## Setting the density of LiNbO3 (R-3c) by varying the pressure

We ask at which pressure the density of LiNbO3 (R-3c) reaches 4.52 g/cm³, within 0.01 g/cm³. We answer this with PET-OMat-S calculations in UPET. Calculations are available only at 0, 2.5, 5 and 10 GPa.

Our first run uses 0 GPa and returns 4.44 g/cm³. The current result is too low. It is known that pressure raises the density. This points to 5 GPa, which yields 4.59 g/cm³.

Fitting a straight line to the last two points gives roughly 2.7 GPa. The nearest setting we can use is 2.5 GPa. It returns 4.52 g/cm³. The search is complete after three runs, as this result lies within the tolerance.